For BaHf2PbO6 (P4/mmm), the biaxial strain in the (001) plane was sought at which the minimum direct gap equals 3.57 eV, within 0.01 eV. The answer was obtained from PBE calculations in GPAW. Before these calculations, the structures were relaxed with LDA. No runs can be made at settings other than -3, -2, -1 and 0 %.

The search was started at 0 %, where 3.76 eV was obtained. Since the first run already used an extreme setting and its value came out too high, the search could only continue in one direction. The next run was made at -1 %, which gave 3.71 eV.

By a linear estimate through the last two runs, about -3.8 % would be needed. At -3 %, the nearest setting available, 3.57 eV was obtained. The tolerance is met by this value, so the search was concluded.